For SnSe2 (CdI2 type), I searched for the biaxial strain in the (0001) plane that gives a maximum zone-centre phonon frequency without LO shift of 250.9 cm⁻¹ within 1.0 cm⁻¹, using PBE+D3(BJ) in VASP 6.6.1. Only -2, -1, 0, +1 and +2 % can be run, and nothing in between.

A first run at 0 % yields 240.2 cm⁻¹. The value is below target. To find the direction, a second run at +1 % gives 234.3 cm⁻¹.

A straight line through the last two runs hits the target at about −1.8 %. The nearest available setting is −2 %, which gives 251.5 cm⁻¹. This meets the target within the tolerance. Total: three runs.